Using ABINIT 10.8.3 with LDA, candidates from 10 crystals that contain silver are calculated one by one until the band gap matches 1.91 eV within 0.08 eV. Before these calculations, the structures had been relaxed with another method, PBEsol. Known in advance is the mean atomic mass of each candidate, as listed here:

| candidate | structure | mean atomic mass (u) |
|---|---|---|
| K3Cr2AgO8 | P-3m1 | 32.7 |
| GaAgO2 | R-3m | 52.4 |
| NiAg3 | Cu3Au type | 95.6 |
| AgBiO2 | R-3m | 87.2 |
| AgBiS2 | R-3m | 95.2 |
| AlAg2BS4 | I-4 | 47.7 |
| Al2CoAg | P4/mmm | 55.2 |
| YScAg2 | P4/mmm | 87.4 |
| NaAgCl2 | P4/mmm | 50.4 |
| YAg | CsCl type | 98.4 |

Among crystals that contain silver, earlier results show that a higher mean atomic mass mostly goes with a smaller band gap. We use this to choose the next candidate.

We start with Al2CoAg. Its band gap comes out as 0.00 eV.

That is too low, so the next candidate should have a lower mean atomic mass: K3Cr2AgO8, with 32.7 u. It gives 2.09 eV.

Too high. A higher mean atomic mass is needed, so AlAg2BS4 (47.7 u) is next, giving 1.94 eV.

That is within the tolerance, so this crystal is the answer, found after three runs.